We search 11 crystals of space group P1 for one with a maximum zone-centre phonon frequency without LO shift of 811 cm⁻¹ within 30 cm⁻¹, calculating maximum zone-centre phonon frequency without LO shift with PET-OMat-S in UPET 0.3.1 for one candidate at a time. The bulk modulus of the candidates, known from previous calculations, is listed below.

| candidate | bulk modulus (GPa) |
|---|---|
| Mg4HfSi2SnN8 | 140.4 |
| Si6PbC | 86.0 |
| MgW2P2O10 | 81.5 |
| YSc2GaN4 | 141.3 |
| Al2TeSe2 | 23.7 |
| TlAgTeS | 37.2 |
| Mg4ZrSi2SnN8 | 138.9 |
| Ag4SiGeS6 | 50.3 |
| Zn2HgTe3 | 37.4 |
| Si9Ge3N16 | 201.6 |
| SiPb11 | 36.9 |

For crystals of space group P1, a higher maximum zone-centre phonon frequency without LO shift is mostly found together with a higher bulk modulus, according to earlier results. Candidates are chosen accordingly.

The first candidate, TlAgTeS, gives a maximum zone-centre phonon frequency without LO shift of 239 cm⁻¹.

The result is too low. Next is a crystal with a higher bulk modulus: Mg4ZrSi2SnN8, with 138.9 GPa. It gives 811 cm⁻¹.

With this result, the crystal matching the target of 811 cm⁻¹ is found.